# Adjusting biaxial strain in the (001) plane to set the strain normal to the plane of AlRu (CsCl type)

For AlRu (CsCl type), the biaxial strain in the (001) plane giving a strain normal to the plane of -0.533 %, within 0.200 %, was sought. The runs used MACE-MPA-0 in MACE. Runs were available for -2.4, -1.2, +1.2 and +2.4 %, and only for these.

The run at +2.4 % came first and yielded -1.246 %. +1.2 % was run next and gave -0.651 %. It lay on the side indicated by physics, since a crystal that is stretched in a plane usually gets thinner across it and the value so far had been too low. The result lay within the tolerance of the target, so no further runs were made.